Matching a set defect formation energy across boron vacancies

The question is which of 10 boron vacancies has a defect formation energy of 1.6 eV, within 0.4 eV. The defect formation energy is calculated for one candidate at a time with r2SCAN in VASP.

The outward shift of the neighbours of every candidate is known from earlier calculations. It is listed below.

| candidate | crystal structure | defect | mean outward shift of neighbours (Å) |
|---|---|---|---|
| BPO4 | I-4 | B vacancy, cell of 29 atoms | 0.1 |
| CaRh2B2 | Fddd | B vacancy, cell of 29 atoms | 0.0 |
| YB2C2 | P4/mbm | B vacancy, cell of 39 atoms | 0.1 |
| RuReB4 | P-6m2 | B vacancy (site 1 of 2), cell of 23 atoms | 0.0 |
| B6P | R-3m | B vacancy (next to 6 B), cell of 27 atoms | 0.0 |
| WB2 | P6_3/mmc | B vacancy (site 2 of 3), cell of 47 atoms | -0.1 |
| GaPbBO4 | Pnma | B vacancy, cell of 27 atoms | 0.3 |
| AlGaB4N6 | Pm | B vacancy (site 3 of 4), cell of 23 atoms | 0.2 |
| YSc3B8 | P6/mmm | B vacancy (site 2 of 2), cell of 23 atoms | 0.2 |
| GaBP2 | R3m | B vacancy, cell of 27 atoms | -0.3 |

For boron vacancies, the outward shift of the neighbours and the defect formation energy tend to rise together. A larger outward shift of the neighbours usually means a higher defect formation energy. The search uses this pattern. The first candidate is the B vacancy in YSc3B8. Its defect formation energy comes out as 2.8 eV. The target is lower. Hence the B vacancy in BPO4 is tried, whose outward shift of the neighbours is smaller at 0.1 Å. Its value is 11.9 eV. The result for the B vacancy in BPO4 moved away from the target. This runs against the rule of thumb. So the outward shift of the neighbours is not all that counts. The search goes on. We are above the target, so we go to the B vacancy in GaBP2, whose outward shift of the neighbours is smaller at -0.3 Å. This gives 1.6 eV. This crystal is the one that was looked for.